To find a volume per atom of 23.37 Å³ within 0.60 Å³ among 9 crystals that contain magnesium, candidates are calculated one at a time with vdW-DF2 in VASP 6.6.1.

Each candidate's mean atomic mass, already known, is listed in the table.

\begin{tabular}{lr}
\hline
candidate & mean atomic mass (u) \\
\hline
MgCN2 (R-3m) & 16.1 \\
Mg3ZnC4N8 (R-3m) & 18.6 \\
Mg4SeO3 (Pm-3m) & 28.0 \\
Mg2Si (antifluorite) & 25.6 \\
MgZnC2N4 (P2/m) & 21.2 \\
Mg3ZnSe2S2 (Cmm2) & 45.0 \\
Mg3ZnS4 (P-43m) & 33.3 \\
MgBe2N2 (P-3m1) & 14.1 \\
Mg3ZnSe2S2 (Pm) & 45.0 \\
\hline
\end{tabular}

The choice uses the trend found earlier for crystals that contain magnesium: a higher mean atomic mass mostly comes with a larger volume per atom.

1. The search begins with MgCN2, with a volume per atom of 11.30 Å³.
2. Being too low, the result calls for a higher mean atomic mass. Mg3ZnS4, with 33.3 u, gives 23.05 Å³.

This result is within tolerance of the target, so this is the crystal sought.